### Search over biaxial strain in the (0001) plane for the target density of Ga3AlAs4 (P3m1)

This search looks for the biaxial strain in the (0001) plane at which the density of Ga3AlAs4 (P3m1) comes to 4.765 g/cm³, within 0.006 g/cm³, using PBEsol in GPAW 26.7.0. We can run calculations only at 0, +0.5, +1 and +1.5 %.

The search begins at 0 %, with a result of 4.836 g/cm³. The current result is too high, and stretching a crystal usually lowers its density. The next run therefore uses +1 % and yields 4.761 g/cm³. That is within the tolerance, which ends the search after two runs. To reach exactly 4.765 g/cm³, interpolation between the runs suggests a setting of about +0.947 %.